**Searching crystals that contain gallium for a chosen Young's modulus**

Our goal is a Young's modulus of 135.4 GPa, within 8.0 GPa, among 14 crystals that contain gallium. We compute the Young's modulus of one candidate after another with r2SCAN in the unnamed code.

The next table collects the volume per atom for each candidate, as found in earlier calculations.

\begin{tabular}{lrr}
\hline
candidate & structure & volume per atom (Å³) \\
\hline
Al2GaBiAs2 & P3m1 & 25.753 \\
YAlGaInO6 & R3 & 10.661 \\
GaInTe3 & R32 & 30.353 \\
AlGaIn2O6 & P-6m2 & 11.189 \\
Al3GaIn2N6 & P31m & 12.199 \\
YGaO3 & R32 & 12.031 \\
Ga2InN3 & P6\_3mc & 12.734 \\
GaInAsP & Pmm2 & 24.173 \\
Al3GaP4 & Pm & 20.498 \\
AlGaAsP & I2\_12\_12\_1 & 21.575 \\
Al3GaCo4 & Im-3m & 11.310 \\
GaIn3P4 & Pm & 24.309 \\
Ga2SbP & Pmc2\_1 & 24.223 \\
LiGaTe2 & I-42d & 30.060 \\
\hline
\end{tabular}

Earlier results on crystals that contain gallium point to a trend: where the volume per atom is larger, the Young's modulus is mostly lower. This trend guides the choice.

We start with GaInAsP, whose Young's modulus comes out at 100.0 GPa. We need a higher value, so we choose Al3GaP4, with a smaller volume per atom of 20.498 Å³. Its result is 129.9 GPa. With this crystal the search is complete after two runs, since it is the one we are looking for.